We calculate the volume per atom of 12 crystals of three elements with MACE-MPA-0 in MACE, one candidate at a time, until one comes within 0.4 Å³ of 14.7 Å³. To guide the choice, here is the known mean atomic mass of each candidate.

```
candidate,structure,mean atomic mass (u)
AlBi3O6,Cm,74.99
FeCoP,Amm2,48.58
Ge2PbC,R3m,91.12
MgZn2O3,Cmc2_1,33.84
SrRuO3,Imma,47.34
HfTi3O8,Immm,37.51
Ni2SiGe,Pmc2_1,54.53
In4CoAu,R-3m,119.20
Cr2TeSe,P-6m2,77.64
FeCo2Pd,P2_1/m,70.03
MnNiF6,R-3,28.45
Ni8CN,P4/mmm,49.56
```

For crystals of three elements, earlier calculations suggest that mean atomic mass and volume per atom tend to rise together. The choice of the next candidate follows this trend. To begin, we calculate MnNiF6 and obtain 12.2 Å³. Too low, so we pick a candidate with a higher mean atomic mass. SrRuO3 has 47.34 u and gives 12.6 Å³. Since we fell short, the next choice is Ni2SiGe, with a higher mean atomic mass of 54.53 u. Its result is 12.9 Å³. Going by a straight line through the last two points, the target should sit at a mean atomic mass of about 97.67 u. The best match still available is Ge2PbC, with 91.12 u. Its result is 21.1 Å³. Drawing a straight line through the two latest results, we expect the target near a mean atomic mass of 62.56 u. The closest remaining candidate is FeCo2Pd (70.03 u), which gives 12.5 Å³. From the last two results, a linear estimate gives a mean atomic mass of about 75.43 u. AlBi3O6, at 74.99 u, is the closest remaining candidate, and the calculation gives 15.0 Å³. The result lies within the tolerance, which makes this crystal the answer.